Matching a required density within crystals of space group I4/mmm

This entry records a search among 10 crystals of space group I4/mmm for one with a density of 7.17 g/cm³, within 0.10 g/cm³. Candidates are calculated one after another with WC, using SIESTA 5.4.2.

Known values of mean atomic mass for the candidates are as follows.

| candidate | mean atomic mass (u) |
|---|---|
| SrGa4 | 73.3 |
| LaCo2Ge2 | 80.4 |
| Sr2SnO4 | 51.1 |
| Sn | 118.7 |
| YSc2N3 | 36.8 |
| BaCu2Se2 | 84.5 |
| TaAl3 | 65.5 |
| HfPt2 | 189.6 |
| Y2GaN3 | 48.3 |
| Al4CuW | 59.2 |

For crystals of space group I4/mmm, previous results suggest that the density is mostly higher when the mean atomic mass is higher, and the candidates are chosen with this in mind. The first calculation, for YSc2N3, gives a density of 4.94 g/cm³. As the result is too low, the search moves to a higher mean atomic mass, choosing TaAl3 (65.5 u). This gives 6.95 g/cm³. The last two results, joined by a straight line, reach the target at a mean atomic mass of approximately 68.6 u. The next candidate is therefore SrGa4 (73.3 u), giving 5.84 g/cm³. SrGa4 goes against the expected trend, moving the result away from the target. Other factors besides the mean atomic mass must matter. As the result is too low, the search moves to a higher mean atomic mass, choosing BaCu2Se2 (84.5 u). This gives 6.63 g/cm³. The result falls short of the target, so a crystal with a higher mean atomic mass is needed. Sn, with 118.7 u, gives 7.24 g/cm³. That matches the target of 7.17 g/cm³, and the search stops after five runs.